Which of 13 crystals that contain germanium has an effective electron mass of 0.858 mₑ within 0.010 mₑ is determined by GLLB-SC calculations in GPAW, one candidate at a time. The calculations use structures relaxed with PBE.

From earlier calculations, the candidates have the following minimum direct gaps.

```
candidate	minimum direct gap (eV)
MgGeN2 (P3m1)	1.0
Ge3SnTe2SeS (Pm)	1.3
SiGe5N8 (F-43m)	3.6
ZrSiGeO6 (P2)	8.3
GeO2 (P4_12_12)	6.1
GeO2 (Pbcn)	3.3
SiGe2PbSe5 (Cm)	1.1
Si13Ge3 (Cm)	1.3
SiGeN2O (P2_1)	5.9
Sc2GeS4 (I-4m2)	1.7
ZrGe3O8 (C222)	4.3
MgGeO3 (C2/m)	5.4
GePbCl4 (R-3m)	5.3
```

In crystals that contain germanium, earlier results link a larger minimum direct gap mostly to a larger effective electron mass. This trend guides which candidate comes next.

GeO2 (Pbcn) comes first and gives 0.240 mₑ.

This is too low, so a crystal with a larger minimum direct gap is next: ZrSiGeO6, at 8.3 eV. It gives 0.862 mₑ.

The result meets the target of 0.858 mₑ within tolerance, and the search ends with this crystal after two runs.